SiGe2Pb3 (P3m1): reaching a set mean nearest-neighbour distance by adjusting pressure

This part concerns SiGe2Pb3 (P3m1). Using PET-OMat-S calculations in UPET 0.3.1, I search for the pressure at which its mean nearest-neighbour distance is 2.7458 Å, give or take 0.0010 Å. Runs are possible only at 0, 0.5, 1 and 1.5 GPa, so the answer has to come from these settings.

At 0 GPa I get 2.7548 Å.

The value so far was too high. Since pressure usually brings the atoms closer together, I moved to 0.5 GPa, on the side this points to, and obtained 2.7451 Å.

This result lies within the tolerance, and I ended the search at this point.

The runs, interpolated, give about 0.464 GPa as the setting for exactly 2.7458 Å.